The question is which biaxial strain in the (0001) plane brings the density of W2Mo2Se7S (P3m1) to 8.19 g/cm³, within 0.01 g/cm³. It is answered with PBE+D3(BJ) in VASP 6.6.1. The data set covers -1.5, -1, -0.5 and 0 % and no other settings.

At 0 %, the first run gives 8.13 g/cm³. The last value was too low. It is known that stretching a crystal usually lowers its density. The next run therefore uses -1 %, and the result is 8.26 g/cm³. By a straight line through the last two points, the target lies at about -0.46 %. Nearest setting: -0.5 %. Result: 8.20 g/cm³. This matches the target of 8.19 g/cm³ within the tolerance. The search stops after three runs.